Tuning the density of W2MoSi5Ge (Cm) by biaxial strain in the (001) plane

Aim: to find the biaxial strain in the (001) plane at which the density of W2MoSi5Ge (Cm) reaches 9.283 g/cm³, within 0.020 g/cm³. Method: PET-OMAD-S calculations in UPET. Calculations can be carried out at the following settings only: -0.75, 0, +0.75 and +1.5 %.

An initial run at 0 % returns 9.185 g/cm³. The current result is too low. It is known that stretching a crystal usually lowers its density, so the search moves to -0.75 %, where the value is 9.293 g/cm³. The value is within the tolerance, which ends the search after two runs. An interpolation between runs places the exact value of 9.283 g/cm³ at about -0.681 %.